**Search for the pressure that gives Si (diamond) the wanted volume per atom**

The aim is to find the pressure at which Si (diamond) has a volume per atom of 19.6 Å³ (within 0.1 Å³), using SCC-DFTB calculations carried out with DFTB+. Only the settings 0, 2, 4, 6 and 8 GPa were accessible in the calculations.

At 0 GPa, the initial value is 20.3 Å³. Because pressure lowers the volume per atom, a result that is too high points to 4 GPa as the next setting. That run gives 19.6 Å³. The result meets the target of 19.6 Å³ within the tolerance, which ends the search.